## Selecting from crystals that contain molybdenum by volume per atom

Among 9 crystals that contain molybdenum, the aim is a volume per atom of 15.03 Å³ within 0.10 Å³. Candidates are calculated one after another with r2SCAN in VASP. The following table lists the known mean atomic mass of every candidate.

| candidate | mean atomic mass (u) |
|---|---|
| HfTiMoSi6 (P2) | 54.54 |
| CoPtMo2 (P3m1) | 111.48 |
| TiMoN2 (Cc) | 42.96 |
| NbWMoSi6 (I4mm) | 60.13 |
| NbPt2Mo5 (P-4m2) | 120.35 |
| Ag3Ir3W4Mo2 (Pm) | 152.29 |
| Na4WMoO8 (F-43m) | 35.70 |
| HfTi2MoSi8 (Pm) | 49.57 |
| TaW4Mo3 (Pm) | 150.52 |

In earlier results for crystals that contain molybdenum, those with a higher mean atomic mass were mostly the ones with a larger volume per atom. This is used to pick the next candidate.

First comes NbWMoSi6, whose volume per atom comes out as 13.79 Å³. For CoPtMo2, chosen for its higher mean atomic mass of 111.48 u after a result that was too low, the calculation gives 14.56 Å³. Next is TaW4Mo3, with a mean atomic mass of 150.52 u, closest among the remaining candidates to the estimate of 142.82 u from a straight line through the last two results. It gives 16.34 Å³. According to a straight line through the last two results, the target corresponds to a mean atomic mass near 121.79 u. NbPt2Mo5, whose mean atomic mass of 120.35 u is closest among those left, yields 15.81 Å³. Search outcome: the results so far and the rule guiding the search indicate that the wanted crystal should have a mean atomic mass between 111.48 u and 120.35 u. None of the untried candidates falls in that range. The closest value found was that of CoPtMo2, at 14.56 Å³, after four runs.